The density of crystals that contain hafnium and the search for a target value

The question is which of 10 crystals that contain hafnium reaches a density of 8.3 g/cm³, with a tolerance of 0.3 g/cm³. SevenNet-l3i5 calculations in SevenNet 0.13.0 test one candidate at a time. Known for all candidates is the mean atomic mass, listed here:

\begin{tabular}{lr}
\hline
candidate & mean atomic mass (u) \\
\hline
HfTiSi2 (Pmc2\_1) & 71 \\
HfMoN (P3m1) & 96 \\
ZrHfO4 (R-3m) & 56 \\
HfGe3O8 (P-42m) & 44 \\
Hf2CuPt (P4/mmm) & 154 \\
HfTi3S4O4 (Cmmm) & 43 \\
Hf2Nb2CrC5 (R3m) & 65 \\
HfSi5N8 (Pm) & 31 \\
HfTiGe2 (P2\_1/m) & 93 \\
Sr3Zr2HfO9 (P4/mmm) & 51 \\
\hline
\end{tabular}

Within crystals that contain hafnium, mean atomic mass and density mostly rise together in earlier results, with a higher mean atomic mass giving a higher density. This guides which candidate comes next.

The first candidate is Hf2Nb2CrC5, and its density comes out as 9.6 g/cm³. Too high, so the search moves to a lower mean atomic mass. Sr3Zr2HfO9, at 51 u, gives 5.8 g/cm³. A straight line through the last two results puts the target at a mean atomic mass of about 60 u. Of those left, ZrHfO4 comes nearest (56 u), and it gives 8.3 g/cm³. This crystal is the one that was looked for, so the search ends here.